Target band gap across crystals of space group Fm-3m

Target: a band gap of 1.08 eV, within 0.10 eV. Candidates: 10 crystals of space group Fm-3m. Method: r2SCAN in GPAW 26.7.0, one candidate per run. From earlier calculations, the candidates have the following formation energies:

| candidate | formation energy (eV/atom) |
|---|---|
| K2AgSbBr6 | -1.252 |
| LuYAl2O6 | -3.433 |
| Cs2SnBr6 | -1.584 |
| SrCaSn2O6 | -2.397 |
| SrCaSn2Se6 | -0.752 |
| Ir7Sb | 0.073 |
| TaNbCo6 | -0.037 |
| Na2AgSbBr6 | -1.040 |
| Ba2CoWO6 | -2.564 |
| Pt7Sb | -0.106 |

The choice draws on earlier results for crystals of space group Fm-3m: there, a higher formation energy usually comes with a smaller band gap.

First calculated is Cs2SnBr6: 1.82 eV. Too high, so the search moves to a higher formation energy and takes SrCaSn2Se6 (-0.752 eV/atom), which yields 0.00 eV. A straight line through the last two results puts the target at a formation energy of about -1.246 eV/atom. Of the remaining candidates, K2AgSbBr6 comes nearest, at -1.252 eV/atom, and gives 1.04 eV. With this result, the crystal sought is found after three runs.